Question: what biaxial strain in the (100) plane gives Co2CuGe2 (Pmma) a mean nearest-neighbour distance of 2.421 Å, within 0.002 Å? Runs at several settings with MACE-MPA-0 in MACE answer it. The calculations are limited to -1.6, -0.8, 0, +0.8 and +1.6 %, and no other settings are possible.

Run 1 is at 0 %. It gives 2.410 Å. So far the result is too low. From physics we know that stretching a crystal usually moves its atoms apart. Following that, the next run is at +0.8 %, which gives 2.420 Å. Since this lies within the tolerance, the setting is accepted and the search ends.